For Si5Ge (Imm2), we search for the shear strain between [100] and [001] that gives a band gap of 0.673 eV, within 0.010 eV. Each run uses r2SCAN in VASP 6.6.1. We can run the calculations only at 0, +1.2, +2.4 and +3.6 %.

We start at +2.4 % and get 0.624 eV. Since the value is too low and one point gives no direction, we add a run at +1.2 %, which yields 0.699 eV. The search ends without a match. The neighbouring settings +1.2 % and +2.4 % bracket 0.673 eV, yet both results miss the tolerance. +1.2 % comes closest at 0.699 eV, and linear interpolation between the two puts the target at about +1.6 %.